The question addressed was which of 14 films with (001) faces that contain selenium would have a work function of 3.08 eV with a tolerance of 0.07 eV. Calculations with PBEsol in VASP were performed on one candidate at a time.

Earlier calculations had already provided the mean nearest-neighbour distance for each candidate, as shown below.

| candidate | crystal structure | film | mean nearest-neighbour distance (Å) |
|---|---|---|---|
| ScPb2Se3(001) | – | 8 Å, Pb at the surface | 2.783 |
| TeSe(001) | P4/mmm | 9.4 Å | 2.793 |
| PdSe2(001) | Pa-3 | 9.3 Å | 2.453 |
| Ta4GaSe8(001) | F-43m | 5.2 Å | 2.517 |
| ScMn2Se3(001) | – | 8 Å, Mn at the surface | 2.610 |
| OsSbSe(001) | P2_1/c | 8.9 Å | 2.456 |
| TiSe(001) | Pnma | 12.3 Å | 2.502 |
| MnNi2Se3(001) | – | 8 Å, Ni at the surface | 2.393 |
| Ta4InTe4Se4(001) | F-43m | 11.0 Å | 2.604 |
| Co2SbAsSe2(001) | P2_1 | 5.8 Å | 2.300 |
| Zr4SeN4O(001) | – | 8 Å, Se at the surface | 2.129 |
| MnSe(001) | – | 8 Å, Mn at the surface | 2.600 |
| YSe(001) | rock salt | 5.7 Å | 2.853 |
| ScSe(001) | – | 8 Å, Sc at the surface | 2.610 |

Earlier work on films with (001) faces that contain selenium had shown a general tendency for a larger mean nearest-neighbour distance to accompany a smaller work function, and the search followed this tendency. The first calculation, for ScMn2Se3(001), yielded 4.12 eV. To lower the result, a candidate with a larger mean nearest-neighbour distance was selected, namely TeSe(001) (2.793 Å). It gave 4.38 eV. For TeSe(001), the result moved in the wrong direction, so the mean nearest-neighbour distance alone did not determine the outcome. Being too high, the result led to the choice of YSe(001), a crystal with a larger mean nearest-neighbour distance of 2.853 Å, which yielded 3.05 eV. This crystal matched the target of 3.08 eV, and the search ended after three runs.